At which biaxial strain in the (001) plane does the volume per atom of K2PtBr6 (Fm-3m) come to 29.01 Å³? The tolerance is 0.05 Å³. Runs are done with PBEsol in SIESTA. The choice is limited to -1.5, 0, +1.5 and +3 %. Runs at other settings are not possible.

First setting 0 %. The value comes out as 28.71 Å³. Current value: too low. Since stretching a crystal usually gives it more volume, the search moves toward +3 %. The run at +3 % gives 29.25 Å³.

A straight line through the last two runs reaches the target at about +1.7 %. The nearest available setting is +1.5 %. It gives 29.02 Å³. This is close enough. The search is complete after three runs.